To find the thickness of a film with (11-20) faces at which MgZnO2 (R3m) has a band gap of 2.045 eV (within 0.008 eV), I ran a series of PBE+D3(BJ) calculations in SIESTA. The crystal structures had been relaxed with PBEsol before these calculations. The available settings are limited to 4.9, 6.5, 8.1 and 9.7 Å, so the answer has to be taken from among these.

At 6.5 Å, the calculation gives 2.206 eV. Too high, but with only one run the direction is unknown. A run at 8.1 Å gave 2.079 eV. Going further in the same direction, at 9.7 Å, the result was 2.039 eV. This lies within the tolerance, so the search ends here.